Of 11 crystals that contain oxygen, we looked for one with a density of 5.791 g/cm³ to within 0.200 g/cm³, calculating the density with SevenNet-0 in SevenNet 0.13.0 for one candidate at a time. The table gives the mean atomic mass of each candidate, known in advance.

| candidate | structure | mean atomic mass (u) |
|---|---|---|
| ScAl4GaIn2O12 | P1 | 32.21 |
| TaClO2 | P4/mmm | 62.10 |
| NaEuHfWO6 | F-43m | 63.33 |
| LaScSi2O7 | C2 | 32.00 |
| KSrGeO3F | P-6m2 | 38.05 |
| SrZrHfPbO6 | I-4 | 66.05 |
| FeSnBi2O6 | Cm | 68.85 |
| Hf2SiSnO8 | Pmmm | 52.65 |
| CaCrO4 | I4_1/amd | 26.01 |
| ZrSnO4 | Pmn2_1 | 45.66 |
| LaYSc2O6 | R3 | 41.37 |

Earlier results for crystals that contain oxygen showed that those with a higher mean atomic mass mostly had a higher density, and this guided the choice. The first candidate was NaEuHfWO6, with a density of 7.857 g/cm³. Since the result was too high, we chose ZrSnO4, with a lower mean atomic mass of 45.66 u. It gave 5.839 g/cm³. This was the crystal being looked for, and the search ended there.